### Finding the biaxial strain in the (111) plane that gives ZrCu (CsCl type) the wanted Fermi velocity

At which biaxial strain in the (111) plane does the Fermi velocity of ZrCu (CsCl type) come to 2.910 ×10⁵ m/s, within 0.007 ×10⁵ m/s? We answer this with PBE calculations in Quantum ESPRESSO. The geometries come from an earlier relaxation with PBEsol. We can only run the calculation at -2, -1, 0, +1 and +2 %.

The first run, at −2 %, gives 3.038 ×10⁵ m/s. A first run at the outermost setting gave a value that was too high. The only way to go from there is toward the other end, so we tried 0 % next and got 2.965 ×10⁵ m/s. That moved in the right direction, though not far enough. The next run is at +2 %, further on, and gives 2.891 ×10⁵ m/s. Since the target falls between the runs at 0 % and +2 %, the next run is at +1 %, in between. That gives 2.924 ×10⁵ m/s. The search ends without a match. Results for +1 % and +2 %, two neighbouring settings, fall on either side of 2.910 ×10⁵ m/s, and neither is close enough. The nearest is +1 %, which gave 2.924 ×10⁵ m/s. Interpolating linearly between them gives about +1.4 % for the target.